Using PBEsol in ABINIT, I searched for the biaxial strain in the (0001) plane at which CaPbF4 (R-3m) has a strain normal to the plane of 2.099 %, within 0.200 %. The available runs are at -2, -1, +1 and +2 %, and computing at any other setting was not possible.

I began at -1 % and got 1.076 %. Here the physics helps: a crystal that is stretched in a plane usually gets thinner across it. With the current value too low, the search moves to -2 %, giving 2.199 %. That matches 2.099 % within tolerance, so the search is done. By interpolation between the runs, the setting for exactly 2.099 % is near -1.91 %.